The electron mean free path at 300 K of TiC (rock salt) as a function of strain along [111] under uniaxial stress

The question is this. At which strain along [111] under uniaxial stress does the electron mean free path at 300 K of TiC (rock salt) reach 23.5 nm, within 0.1 nm? We answer it with calculations using PBEsol in the unnamed plane-wave code. Only a fixed set of settings can be run: -1.5, -1, -0.5 and 0 %.

We start at 0 %. The result is 22.2 nm. The opening run, at one extreme of the settings, fell short of the target. Because of this, only settings on one side are left. We try -0.5 % next and obtain 22.4 nm.

The change helped, yet the target is still ahead. The next run, at -1.5 %, yields 23.5 nm. The result lies within the tolerance, so no further runs are needed.